**Matching a set longitudinal speed of sound within crystals of space group P4/m**

The search covers 12 crystals of space group P4/m and seeks a longitudinal speed of sound of 7.1 km/s, within 0.1 km/s, using PET-OMat-S in UPET 0.3.1 for one candidate after another.

Below, the table shows the mean atomic mass of each candidate, available beforehand.

| candidate | mean atomic mass (u) |
|---|---|
| Al5Rh4Ru | 64.8 |
| HfTi5Ga4 | 69.7 |
| Al5CoRh4 | 60.5 |
| HfNb5B4 | 68.6 |
| LaLuB4C4 | 40.5 |
| HfTi5Sn4 | 89.3 |
| Fe5Co4Pd | 62.1 |
| Al5Rh4Ir | 73.9 |
| Ta5NbB4 | 104.1 |
| Mg4CoNiIr10B4 | 109.0 |
| Al5NiRh4 | 60.5 |
| Hf5NbB4 | 102.9 |

In earlier results for crystals of space group P4/m, the longitudinal speed of sound is mostly lower when the mean atomic mass is higher. The candidates are chosen with this in mind. Al5Rh4Ir comes first and gives 6.0 km/s. Too low. A candidate with a lower mean atomic mass follows, namely Al5CoRh4 at 60.5 u, and yields 6.4 km/s. The result falls short of the target. The search moves to a lower mean atomic mass and takes LaLuB4C4 (40.5 u), which gives 7.1 km/s. This matches the target of 7.1 km/s, and the search ends after three runs.